Question: at which pressure does the Fermi velocity of MnCoS (half-Heusler) reach 2.53 ×10⁵ m/s, within 0.01 ×10⁵ m/s? Calculations with PBEsol in Quantum ESPRESSO 7.5 answer it. Runs can be made only at 0, 1.5, 3 and 6 GPa. Settings in between cannot be run.

A first calculation at 0 GPa yields 2.48 ×10⁵ m/s. A value that is too low at an end setting leaves one direction open. The search takes that direction. 1.5 GPa gives 2.52 ×10⁵ m/s. That meets the tolerance, and the search stops after two runs.